Suppose we need the lattice parameter a of TiCo2Sn (Heusler) to be 6.062 Å, within 0.001 Å. We find the share of Co replaced by Ni that achieves this by calculating with MACE-MPA-0 in MACE 0.3.16 at one setting after another. The calculations can only be run at the following settings: 0, 6.25, 12.5 and 25 %.

Our first calculation is at 0 %. The result is 6.056 Å.

We started at the edge of the range of settings. That result was too low, which left only the settings on one side as candidates. Of these, 6.25 % came next, with a result of 6.061 Å.

This result meets the target within the tolerance, so we stopped the search at this point.